# Selection of a crystal from crystals that contain yttrium by its band gap

The search is for a crystal among 13 crystals that contain yttrium whose band gap is 1.79 eV within 0.20 eV. Calculations with SCAN in GPAW are done for one candidate at a time. Prior to these calculations, the geometries were relaxed using another method, PBEsol. The mean atomic mass is already known for every candidate and is listed below.

```json
[
  {"candidate": "YCu2Ge2", "structure": "I4/mmm", "mean atomic mass (u)": 72},
  {"candidate": "LuY", "structure": "CsCl type", "mean atomic mass (u)": 132},
  {"candidate": "Y2O3", "structure": "P-42_1c", "mean atomic mass (u)": 45},
  {"candidate": "YS", "structure": "rock salt", "mean atomic mass (u)": 60},
  {"candidate": "YAlO3", "structure": "R3", "mean atomic mass (u)": 33},
  {"candidate": "YZnAgP2", "structure": "P3m1", "mean atomic mass (u)": 65},
  {"candidate": "LuY", "structure": "R-3m", "mean atomic mass (u)": 132},
  {"candidate": "YScAlInN4", "structure": "Pmm2", "mean atomic mass (u)": 41},
  {"candidate": "YGa2InO6", "structure": "R3", "mean atomic mass (u)": 44},
  {"candidate": "Y2InN3", "structure": "P-3m1", "mean atomic mass (u)": 56},
  {"candidate": "Y2AlInN4", "structure": "P3m1", "mean atomic mass (u)": 47},
  {"candidate": "Y3SiGeF", "structure": "Pmm2", "mean atomic mass (u)": 64},
  {"candidate": "YInAu2", "structure": "Heusler", "mean atomic mass (u)": 149}
]
```

Previous results on crystals that contain yttrium were used as a guide. For these, a higher mean atomic mass has mostly been accompanied by a smaller band gap. The first candidate is YGa2InO6, for which a band gap of 3.08 eV is obtained. To bring the result down, YCu2Ge2 was tried, having a higher mean atomic mass of 72 u. It gives 0.00 eV. From a straight line through the two most recent results, a mean atomic mass of about 56 u is expected to meet the target. Y2InN3, with 56 u, is nearest among those left and yields 1.72 eV. This is therefore the crystal that was being looked for, with the target of 1.79 eV met within tolerance.